I now ask what biaxial strain in the (010) plane brings the volume per atom of Ti4NbN5 (C2/m) to 9.98 Å³, allowing a tolerance of 0.02 Å³. To find out, I carried out a series of SevenNet-l3i5 calculations in SevenNet. Calculations are available only at the following settings: -1, 0, +1 and +2 %.

At +2 %, the starting point, the result is 10.09 Å³. The search has so far produced a value that is too high. As stretching a crystal usually gives it more volume, the setting to try next is +1 %. Its result is 9.97 Å³. The result falls within the tolerance, and two runs were enough to reach it. An interpolation between the runs puts the setting for exactly 9.98 Å³ at roughly +1.08 %.